A screen of crystals that contain niobium by band gap

The question addressed here is which of 10 crystals that contain niobium reaches a band gap of 0.86 eV, allowing a deviation of 0.10 eV. Candidates were calculated singly with PBE+D2 in Quantum ESPRESSO 7.5. All calculations start from structures relaxed with PBE.

The following table gives the previously known mean atomic mass for every candidate.

| candidate | structure | mean atomic mass (u) |
|---|---|---|
| TiNb2N3 | P-3m1 | 45.95 |
| TiNbCN | R3m | 41.70 |
| NbCuO3 | R3c | 40.89 |
| NaLiNb2O6 | R3 | 31.17 |
| KNbO3 | Amm2 | 36.00 |
| KLiNb2O6 | R3 | 32.78 |
| KNbO3 | R3m | 36.00 |
| NaLiNb2Se6 | R3 | 68.96 |
| NaLiNb2S6 | R3 | 40.81 |
| NbCuO3 | R-3c | 40.89 |

For crystals that contain niobium, earlier results indicate that the band gap is mostly smaller where the mean atomic mass is higher. The choice of candidates follows this tendency. The search begins with NaLiNb2Se6, which gives 0.55 eV. As the result falls short of the target, the search moves to a lower mean atomic mass. The next candidate, TiNb2N3 (45.95 u), yields 0.00 eV. With TiNb2N3, the result departed from the target despite the rule of thumb. Other factors besides the mean atomic mass evidently play a part, and the search goes on. The next candidate is NaLiNb2S6, selected for its lower mean atomic mass of 40.81 u, since the previous value was too low. Its result is 0.91 eV. Since the value is within the tolerance, this crystal is identified as the one sought, and no further candidates need to be examined.